Problem: which of 13 crystals of space group P3m1 that contain chlorine has a band gap of 1.4 eV, within 0.1 eV? We calculate the band gap one candidate at a time, with PBE+D3(BJ) in Quantum ESPRESSO 7.5.

For all candidates, the mean atomic mass is known in advance. The values are as follows.

<table>
<tr><th>candidate</th><th>mean atomic mass (u)</th></tr>
<tr><td>ZnPbNCl</td><td>81</td></tr>
<tr><td>Na2CuBr2Cl</td><td>51</td></tr>
<tr><td>CdHgAsCl</td><td>106</td></tr>
<tr><td>CuAu2Br2Cl</td><td>109</td></tr>
<tr><td>Cd2BrCl3</td><td>69</td></tr>
<tr><td>Li4I3Cl</td><td>55</td></tr>
<tr><td>Cd2PCl</td><td>73</td></tr>
<tr><td>CuSbPCl</td><td>63</td></tr>
<tr><td>Zn2PCl</td><td>49</td></tr>
<tr><td>Li2CuBr2Cl</td><td>45</td></tr>
<tr><td>Cu2SbCl</td><td>71</td></tr>
<tr><td>Hg2PCl</td><td>117</td></tr>
<tr><td>Zn3CdBr2Cl6</td><td>57</td></tr>
</table>

Earlier results give us a guide for crystals of space group P3m1 that contain chlorine. In them, the mean atomic mass and the band gap mostly move in opposite directions. So a higher mean atomic mass points to a smaller band gap.

Step 1: calculate Cd2BrCl3. The result is 2.9 eV. That value is too high. A higher mean atomic mass should help, so we try ZnPbNCl (81 u). The result is 1.4 eV. The tolerance is met. We have found the crystal after two runs.